One of 11 crystals of three elements with a Fermi velocity of 6.87 ×10⁵ m/s, within a tolerance of 0.20 ×10⁵ m/s, is sought. The candidates are calculated in turn with PBE, using GPAW. The mean nearest-neighbour distance of each candidate is known from earlier calculations and is listed in the table below.

<table>
<tr><th>candidate</th><th>structure</th><th>mean nearest-neighbour distance (Å)</th></tr>
<tr><td>HfMoP2</td><td>P-3m1</td><td>2.5237</td></tr>
<tr><td>InNi2Sb</td><td>Immm</td><td>2.7012</td></tr>
<tr><td>Al2CuAg</td><td>P3m1</td><td>2.6680</td></tr>
<tr><td>CrCuSe2</td><td>R-3m</td><td>2.5984</td></tr>
<tr><td>AlInNi2</td><td>P4/mmm</td><td>2.6265</td></tr>
<tr><td>AlNiCu2</td><td>Cmmm</td><td>2.5422</td></tr>
<tr><td>NiIrW2</td><td>Pmmm</td><td>2.6674</td></tr>
<tr><td>MnAg2Si</td><td>Heusler</td><td>2.7673</td></tr>
<tr><td>RuBC</td><td>P-6m2</td><td>1.9243</td></tr>
<tr><td>LiTlRu2</td><td>I4/mmm</td><td>2.6939</td></tr>
<tr><td>MgCd2Ag</td><td>Heusler</td><td>2.9632</td></tr>
</table>

For crystals of three elements, a larger mean nearest-neighbour distance has mostly been found to go with a higher Fermi velocity in earlier results, and the choice of the next candidate is guided accordingly.

A value of 13.05 ×10⁵ m/s results for MgCd2Ag, the first candidate. A crystal with a smaller mean nearest-neighbour distance is needed because the last value is too high. The choice falls on HfMoP2 (mean nearest-neighbour distance 2.5237 Å), which gives 3.82 ×10⁵ m/s. A straight line through the last two results places the target at a mean nearest-neighbour distance of about 2.6689 Å. Of the candidates left, Al2CuAg comes nearest, with 2.6680 Å, and it gives 8.58 ×10⁵ m/s. A linear estimate from the last two results puts the target at a mean nearest-neighbour distance of about 2.6162 Å. The closest remaining candidate is AlInNi2 (2.6265 Å), for which 6.92 ×10⁵ m/s is obtained. Since this value lies within the tolerance, the crystal is identified as the one that was sought, four runs having been made in all.